In this exercise, we look for the thickness of a film with (100) faces at which MgF2 (rutile) has an ionisation energy of 9.510 eV, to within 0.001 eV. The calculations use PBEsol in GPAW. Keep in mind that runs exist for 4.6, 6.9, 9.3 and 11.6 Å only.

We start at 6.9 Å and get 9.466 eV.
Too low so far. Since one run says nothing about the direction, we add a run at 4.6 Å. It gives 9.422 eV.
The direction was wrong. A run on the other side, at 9.3 Å, gives 9.510 eV.
This lies within the tolerance of the target, so no further runs are needed.

All runs so far are summarised below, listed in the order in which they were made.

| thickness (Å) | ionisation energy (eV) |
|---|---|
| 6.9 | 9.466 |
| 4.6 | 9.422 |
| 9.3 | 9.510 |